We look for the strain along [0001] under uniaxial stress that brings the volume per atom of TiNbN2 (P-6m2) to 9.98 Å³, with a tolerance of 0.01 Å³. Each run uses PET-OMAD-S in UPET 0.3.1. Only the settings 0, +1, +2 and +3 % are available for runs.

A first calculation at +3 % gives 10.04 Å³. The current value is too high. From physics we know that stretching a crystal usually gives it more volume, so +1 % is the sensible next choice. It yields 9.92 Å³. Drawing a straight line through the last two results puts the target near +2.0 %. The run at +2 %, the nearest setting, gives 9.98 Å³. The value is within the tolerance, and the search ends after three runs.